Using PBEsol in VASP, we look for the pressure at which FeSi (P2_13) reaches a lattice parameter a of 4.407 Å, allowing 0.002 Å either way. Runs can only be done at the following settings: 0, 1.5, 3, 4.5 and 6 GPa.

Starting at 6 GPa, we get 4.372 Å. We know that pressure usually shortens the lattice parameters. With the current value too low, that points toward 3 GPa, which comes out at 4.388 Å. From a straight line through the last two points, the target should be at roughly -0.6 GPa. At 0 GPa, the nearest setting, we get 4.406 Å. That lands within the tolerance, so we are done after three runs.

Every run from the steps above, in order:

| pressure (GPa) | a (Å) |
|---|---|
| 6 | 4.372 |
| 3 | 4.388 |
| 0 | 4.406 |